Finding the biaxial strain in the (11-20) plane for a target Fermi velocity in MgB2 (P6/mmm)

For MgB2 (P6/mmm), the Fermi velocity depends on the biaxial strain in the (11-20) plane. This search finds the biaxial strain in the (11-20) plane that gives a Fermi velocity of 8.473 ×10⁵ m/s, within 0.007 ×10⁵ m/s. The calculations are done with PBEsol in the unnamed code. Runs are possible only at the following settings: -2.4, -1.6, -0.8 and 0 %.

Run one uses 0 %. It yields 8.447 ×10⁵ m/s. With -1.6 %, the second run gives 8.527 ×10⁵ m/s. It is chosen because the first run, made at the end of the range, gave a value that is too low. Only one side of the range was left to search. The last two results define a straight line. This line meets the target at about -0.52 %. The next run uses the nearest setting, -0.8 %, and gives 8.469 ×10⁵ m/s. This value lies within the tolerance. The search is complete after three runs.